To find the pressure that gives Li2TaNbO6 (Fm-3m) a lattice parameter a of 7.8236 Å (within 0.0060 Å), I ran a series of r2SCAN calculations in VASP. Of all the settings one might want, only 0, 2.5, 5, 7.5 and 10 GPa can actually be computed.

The first calculation is at 0 GPa and yields 7.8653 Å. The value so far is too high. Since pressure usually shortens the lattice parameters, the next setting to try is 2.5 GPa, which gives 7.8348 Å. The result moved toward the target but did not reach it. A run further along, at 5 GPa, gives 7.8057 Å. The search ends without a match. Settings 2.5 GPa and 5 GPa are neighbours, and their results bracket 7.8236 Å, yet both fall outside the tolerance. Of the two, 2.5 GPa comes closest at 7.8348 Å. Interpolating linearly between them puts the target at roughly 3.5 GPa.